Finding the biaxial strain in the (11-20) plane that gives Ca2PI (R-3m) the wanted band gap

We seek the biaxial strain in the (11-20) plane at which Ca2PI (R-3m) attains a band gap of 1.434 eV to within 0.010 eV, determining it through PBEsol calculations in CP2K. In practice this question can only be addressed at -2.4, -1.6, -0.8 and 0 %, since these are the only settings at which runs are possible.

The search begins at 0 %, where the result is 1.581 eV.
A value that is too high at the very end of the range leaves only the settings on one side to be tried, and the search accordingly moved to -0.8 %, where the result was 1.526 eV.
The last two results, joined by a straight line, point to a setting of about -2.14 %. The nearest one, -2.4 %, gives 1.410 eV.
With the target enclosed by the values at -2.4 % and -0.8 %, a run at the intermediate setting -1.6 % follows, giving 1.469 eV.
No available setting satisfies the target of 1.434 eV. The results for the adjacent settings -2.4 % and -1.6 % lie on either side of it without coming within the tolerance, and the nearer of them, -2.4 %, gives 1.410 eV. Interpolating linearly between the two suggests that the target would be reached at about -2.07 %.